**Setting the density of Al2B2SbN3 (Amm2) by adjustment of the pressure**

We seek the pressure at which Al2B2SbN3 (Amm2) attains a density of 3.99 g/cm³, within 0.02 g/cm³, using LDA calculations in CP2K 2026.2. Calculations are, however, available only at 0, 2, 4, 6 and 8 GPa, so the answer must be drawn from these settings alone.

The first run, at 0 GPa, gives 3.63 g/cm³. Because pressure raises the density, a value that is too low indicates which side of the range to explore. The next run, at 4 GPa, yields 3.81 g/cm³. Drawing a straight line through the two most recent results, one expects the target at roughly 8.0 GPa. At 8 GPa, the nearest available setting, the value is 3.99 g/cm³. As this is within the tolerance of the target, the search is complete, having required three runs in all.